# Locating the biaxial strain in the (001) plane at which GaInH6N2F6 (Cm) reaches a target density

Search over biaxial strain in the (001) plane for GaInH6N2F6 (Cm). Goal: density 3.581 g/cm³ ± 0.008 g/cm³. Each run uses r2SCAN in VASP 6.6.1. Runs are available only at -2, -1, 0, +1 and +2 %.

At 0 % the result is 3.496 g/cm³. Stretching a crystal usually lowers its density. With the value too low, the next run uses -2 % and gives 3.582 g/cm³. The result lies within tolerance. Total: two runs. Interpolation between runs puts exactly 3.581 g/cm³ at about -1.98 %.